A target elastic constant C12 among crystals that contain boron

This part of the data set looks for a crystal among 9 crystals that contain boron whose elastic constant C12 is 110 GPa, to within 3 GPa. Candidates are calculated one after the other with PBE in GPAW 26.7.0. For each candidate, the formation energy is already available from earlier calculations and is collected in the table that follows.

| candidate | formation energy (eV/atom) |
|---|---|
| TaB2 (P6/mmm) | −0.6529 |
| B2PN (P-4m2) | −0.2706 |
| BSb (wurtzite) | 0.3572 |
| BP (zinc blende) | −0.4267 |
| GaBSbAs (R3m) | 0.0629 |
| ZrTaB2 (R-3m) | −0.5594 |
| B2SbAs (P-4m2) | 0.2259 |
| Al2BSb2As (P3m1) | 0.0373 |
| B2PN (R3m) | −0.2439 |

Since earlier results for crystals that contain boron show that those with a higher formation energy mostly have a lower elastic constant C12, the formation energy served as a guide in choosing the next candidate.

For GaBSbAs, the first crystal tried, the result is 36 GPa.

Since the value lies below the target, the search moves to a lower formation energy and takes ZrTaB2 (−0.5594 eV/atom), which yields 110 GPa.

The calculation for ZrTaB2 gives 110 GPa, which meets the target, so the search ends here after two runs.